**The volume per atom of TiAg3 (P6_3/mmc) as a function of share of Ag replaced by Al**

At which share of Ag replaced by Al does the volume per atom of TiAg3 (P6_3/mmc) reach 15.9 Å³, within 0.1 Å³? This is answered by calculations with PET-OMat-S in UPET. Calculations are available only at the following settings: 0, 33.3, 83.3 and 100 %.

The search starts at 83.3 %. The result there is 16.1 Å³. The result exceeds the target, but from one run alone the direction of change is unknown. A second run at 33.3 % gives 16.9 Å³.

A linear estimate gives about 96 %. The next run uses the nearest available setting, 100 %, and yields 15.9 Å³. The target is reached within the tolerance after three runs, and the search ends here.